**Reaching a chosen lattice parameter c in HfSn3O8 (P2/m) by adjusting the share of Sn replaced by Ge**

This work finds, by PBEsol calculations with VASP 6.6.1, the share of Sn replaced by Ge for which the lattice parameter c of HfSn3O8 (P2/m) equals 9.3338 Å to within 0.0300 Å. Runs are available at 0, 33.3, 66.7 and 100 % and at no intermediate values.

At 0 %, the initial calculation yields 9.5777 Å. An initial calculation at the limit of the range gave a value above the target. Only settings in one direction are therefore left, and 66.7 % follows with 9.2378 Å. Next comes 33.3 %, the setting closest to the linear estimate of about 48 %. It gives 9.4034 Å. The search ends without a match. Results for 33.3 % and 66.7 %, which are adjacent settings, bracket the target of 9.3338 Å, but both fall outside the tolerance. Of the two, 33.3 % comes closest at 9.4034 Å. Linear interpolation places the target near 47 %.